Searching crystals that contain cobalt for a given Young's modulus

We have 10 crystals that contain cobalt, and we want the one whose Young's modulus comes to 51.0 GPa, give or take 5.0 GPa. Each candidate gets its own SevenNet-l3i5 calculation in SevenNet. We start from what earlier calculations tell us about the volume per atom of each candidate:

```
candidate	volume per atom (Å³)
Nb2Co9Mo (R3m)	11.94
NbMnGaCo (F-43m)	13.44
Mn3CoNiPt (P4mm)	13.16
Co5Ni (P2/m)	10.86
CoCu3Ag (Imm2)	13.07
AlCo2Ag2Sb (P3m1)	16.79
MnCo2WP2 (Pmn2_1)	11.77
MnCoB2 (Pmn2_1)	8.05
TiAl4CoNi2 (Pmmm)	12.85
MnCoNiPb (F-43m)	14.34
```

Earlier results for crystals that contain cobalt show that those with a larger volume per atom mostly have a lower Young's modulus, and we use this to guide the choice.

The first candidate is Co5Ni, which gives 187.4 GPa. The result exceeds the target. The next choice, AlCo2Ag2Sb, has a larger volume per atom of 16.79 Å³ and gives 53.5 GPa. That settles it: this is the crystal we were looking for, found after two runs.